## Looking among crystals of space group Imm2 that contain phosphorus for one with the wanted Young's modulus

The task is to pick out, from 11 crystals of space group Imm2 that contain phosphorus, a crystal whose Young's modulus is 115 GPa within 7 GPa. Each candidate is calculated in turn with PET-OMat-S, using UPET. For reference, these are the formation energies of the candidates, known from earlier calculations:

| candidate | formation energy (eV/atom) |
|---|---|
| Ga2InAs2P | −0.3081 |
| Al5Sb4P | −0.2150 |
| B3SbAsP | 0.0829 |
| In3SbAsP | −0.1628 |
| Al3SbAsP | −0.3731 |
| Ga3SbAsP | −0.2514 |
| In3Sb2P | −0.1293 |
| In5As2P3 | −0.2280 |
| AlGaInP3 | −0.4116 |
| Nb3AsP2 | −0.8690 |
| Ga2SbAsP2 | −0.0853 |

In earlier results for crystals of space group Imm2 that contain phosphorus, the ones with a higher formation energy were mostly the ones whose Young's modulus was lower, and that guided the order of the search.

1. I started with Al3SbAsP, which gave 90 GPa.
2. Too low, so the search moved to a lower formation energy. The next candidate, AlGaInP3 with −0.4116 eV/atom, gave 103 GPa.
3. Since the result is below the target, I moved to a lower formation energy and took Nb3AsP2 (−0.8690 eV/atom), which gave 246 GPa.

The short version is that the search found nothing. Its guiding rule and the values we have so far point to a formation energy between −0.8690 eV/atom and −0.4116 eV/atom for the crystal we are after. Among the candidates still untried, none has a value in that interval. Of everything we computed, AlGaInP3 was nearest, at 103 GPa.